The objective was a volume per atom of 24.553 Å³ (tolerance 0.060 Å³) for GaSe (R3m), adjusted through the biaxial strain in the (0001) plane. Runs were done in VASP with PBE+D3(BJ). The calculations could be set up at -2, -1, 0, +1 and +2 % and at no other settings.

Run one was done at +2 % and gave 25.064 Å³.

It was known that stretching a crystal usually gives it more volume. As the current value was too high, the search moved to +1 %, which gave 24.738 Å³.

The last two runs, joined by a straight line, indicated about +0.4 %. At 0 %, the closest available, the result was 24.417 Å³.

The search ended without a match. 0 % and +1 % were adjacent settings whose results bracketed 24.553 Å³, yet both fell outside the tolerance. 0 % came closest at 24.417 Å³, and a straight line between the two results reached the target at roughly +0.4 %.